Among 9 crystals of three elements, the task is to find one with an effective electron mass of 0.603 mₑ, within 0.020 mₑ. Candidates were run with GLLB-SC in GPAW, one by one. Structures were relaxed with PBE first, and the properties were then calculated on those fixed structures with a different method.

Previous calculations already provide the minimum direct gap for all candidates. They are collected in the table.

\begin{tabular}{lrr}
\hline
candidate & structure & minimum direct gap (eV) \\
\hline
Cu2HgI4 & I-42m & 1.692 \\
GaInN2 & Cm & 1.052 \\
BaCd2P2 & P-3m1 & 1.470 \\
SrClF & P4/nmm & 10.151 \\
AlIn2P3 & P3m1 & 2.100 \\
ZnSO4 & F-43m & 7.628 \\
Al3InN4 & Pm & 3.457 \\
Cs3Sb2Cl9 & P321 & 3.922 \\
Ba2MgBr6 & P-3m1 & 6.298 \\
\hline
\end{tabular}

Among crystals of three elements, a larger minimum direct gap has mostly gone with a larger effective electron mass in earlier results, and the search uses this. First in line is Al3InN4. Its effective electron mass is 0.272 mₑ. Below the target, so the search turns to a larger minimum direct gap. For Ba2MgBr6, with a minimum direct gap of 6.298 eV, the result is 0.458 mₑ. A straight-line estimate through the last two results lands at a minimum direct gap of about 8.513 eV. Since ZnSO4, at 7.628 eV, is closest among the rest, it was run next and gave 0.530 mₑ. Since the value is too low, the next candidate should have a larger minimum direct gap. That is SrClF, at 10.151 eV, and it yields 0.593 mₑ. That matches the target of 0.603 mₑ, and the search ends with this crystal.